At which biaxial strain in the (001) plane does the mean nearest-neighbour distance of SiSn (Pmma) come to 2.5445 Å, within 0.0030 Å? We answered this with r2SCAN calculations in GPAW. Only 0, +1.2, +2.4 and +3.6 % are available as settings for the runs.

A first calculation at +3.6 % yields 2.5637 Å. The current result is too high. Because stretching a crystal usually moves its atoms apart, the search moved to +2.4 %, which gave 2.5496 Å.

The step was in the right direction but too short. A run at +1.2 % gives 2.5355 Å. The target of 2.5445 Å lies between the results for +1.2 % and +2.4 %. These settings are neighbours. Neither result is within the tolerance, so the search ends without a match. The closest result, 2.5496 Å, came from +2.4 %. Interpolating linearly between the two gives about +2.0 %.

The following table gives every run, in the order in which it was carried out.

| strain (%) | mean nearest-neighbour distance (Å) |
|---|---|
| 3.6 | 2.5637 |
| 2.4 | 2.5496 |
| 1.2 | 2.5355 |